Using PBEsol in VASP, runs on YB2 (P6/mmm) are made at several values of share of Y replaced by Sc until the heat capacity at 300 K comes to 16.3 J/(K·mol of atoms), within 0.1 J/(K·mol of atoms). No settings other than 0, 25, 50, 75 and 100 % could be computed in this series.

The initial run at 0 % returned 18.2 J/(K·mol of atoms). Because the first run was made at the extreme setting and its result was too high, the search can proceed in one direction only. The run at 50 % followed and gave 17.4 J/(K·mol of atoms).

The change was in the right direction but insufficient, so the setting was moved further, to 75 %. It gave 16.9 J/(K·mol of atoms). The last step went in the right direction but not far enough. The next run, at 100 %, gave 16.3 J/(K·mol of atoms). The result agrees with the target of 16.3 J/(K·mol of atoms) within the tolerance, so no further runs are needed. The search took four runs.